Which of 11 crystals of space group R3 has a minimum optical phonon frequency of 81.8 cm⁻¹, within 4.0 cm⁻¹? The minimum optical phonon frequency is calculated for one candidate at a time. The calculations use PET-OMat-S in UPET. The bulk modulus of every candidate is known from earlier calculations. Here they are.

```
candidate	bulk modulus (GPa)
Al4NiAg3	102
CoNi2TeO6	154
AlFeBi2O6	116
Al4Pt3Rh	183
Li2TaSbO6	141
HfCd2GeO6	170
Ag6MoSiO8	46
YAl3O6	183
Pt4Bi7Sb	73
IrRu3Ge4	160
MgTiIn2S6	70
```

Among crystals of space group R3, a higher bulk modulus mostly goes with a higher minimum optical phonon frequency. Earlier results show this. We use it to pick the next candidate.

Start with Al4NiAg3. The calculation gives 75.3 cm⁻¹. The value is too low. The next crystal, AlFeBi2O6, has a higher bulk modulus: 116 GPa. It gives 82.8 cm⁻¹. The value lies within the tolerance. The crystal we wanted has been found.